At which share of Ga replaced by In does the volume per atom of GaAs (zinc blende) reach 28.28 Å³, within 0.30 Å³? Calculations with PET-OMat-S in UPET answer this. Calculations are available only at the following settings: 0, 25, 50, 75 and 100 %.

Starting at 50 %, the run gives 26.69 Å³. The result falls short of the target. A second run at 0 %, needed to find the direction, yields 23.83 Å³. The linear estimate from the last two runs is about 78 %. We take 75 %, the nearest setting available, and obtain 28.14 Å³. That falls within the tolerance, which ends the search. It took three runs in total.